La2MgO4 (I4/mmm): reaching a target minimum direct gap by varying the biaxial strain in the (001) plane

For La2MgO4 (I4/mmm), we look for the biaxial strain in the (001) plane that brings the minimum direct gap to 4.49 eV, allowing a tolerance of 0.01 eV. Each run is an HSE06@PBE calculation in GPAW 26.7.0. The crystal structures were not relaxed with the same method. That step had already been done with r2SCAN. Keep in mind that runs are possible at -0.8, 0, +0.8 and +1.6 % and at no other settings.

At 0 %, the first calculation yields 4.37 eV. Since the result is too low and one run does not show which way to move, a second run follows at +0.8 %. It yields 4.43 eV. A straight line through the last two runs reaches the target at about +1.60 %. The nearest setting available is +1.6 %, which gives 4.49 eV. Since this falls within the tolerance, the search ends after three runs.